Which of the crystals that contain copper meets the density of states at the Fermi level requirement

We look for a crystal with a density of states at the Fermi level of 0.251 states/eV per atom, within 0.030 states/eV per atom, among 10 crystals that contain copper. Candidates are calculated one at a time with PBEsol, using FLEUR. The structures used here come from an earlier relaxation with PBE.

For each candidate, the mean atomic mass is already known and is given in the following table.

| candidate | structure | mean atomic mass (u) |
|---|---|---|
| Cu5Pt | C2/m | 85 |
| ZrHfCu2 | Pmma | 99 |
| CuSbS2 | C2/m | 62 |
| GaCu7 | P2/m | 64 |
| AlCu7 | P2/m | 59 |
| ZrTaCu2 | Pmma | 100 |
| Cu3Au3Sn2 | Pm | 127 |
| ZnCu7 | P2/m | 64 |
| CuSn | NiAs type | 91 |
| ZnCuH3 | cubic perovskite | 26 |

Among crystals that contain copper, a higher mean atomic mass has mostly gone together with a higher density of states at the Fermi level in earlier results, and the search uses this to choose the next candidate.

We start with ZrHfCu2, which gives 0.898 states/eV per atom. The result is above the target. We therefore move to a crystal with a lower mean atomic mass, namely ZnCuH3 (26 u), which gives 0.231 states/eV per atom. That value is close enough to 0.251 states/eV per atom, so this crystal is the one sought, found after two runs.